# Search over thickness of a film with (11-20) faces for a chosen ionisation energy of AlGaPN (P3m1)

The aim was to find the thickness of a film with (11-20) faces at which the ionisation energy of AlGaPN (P3m1) reached 5.40 eV, within 0.03 eV. This was determined by calculations with PBEsol in VASP. The runs were restricted to the following settings: 3.5, 5.2, 7 and 8.7 Å.

The search began at 7 Å, where the calculation gave 5.25 eV. Because the value was too low and the direction of change was not yet known, 3.5 Å was tried next, with a result of 5.69 eV. With the target between the values found at 3.5 Å and 7 Å, a run at 5.2 Å, within that range, followed and gave 5.40 eV. This was within the tolerance, and the search ended.